Calculations with r2SCAN (VASP) were used to establish which biaxial strain in the (110) plane brings the minimum direct gap of GaN (zinc blende) to 1.948 eV, with a tolerance of 0.030 eV. Runs are restricted to 0, +1, +2 and +3 %.

The search begins at 0 %, where the result is 2.123 eV. At the outermost setting the value already exceeded the target, which leaves settings on one side only. Of these, +2 % is run next, with a result of 1.785 eV. A straight line through the last two runs reaches the target at about +1.0 %. The nearest available setting is +1 %, which gives 1.958 eV. Since this is within the tolerance, no further runs are needed, and the search is complete after three runs.

All runs described above are listed below in the order in which they were made.

| strain (%) | minimum direct gap (eV) |
|---|---|
| 0 | 2.123 |
| 2 | 1.785 |
| 1 | 1.958 |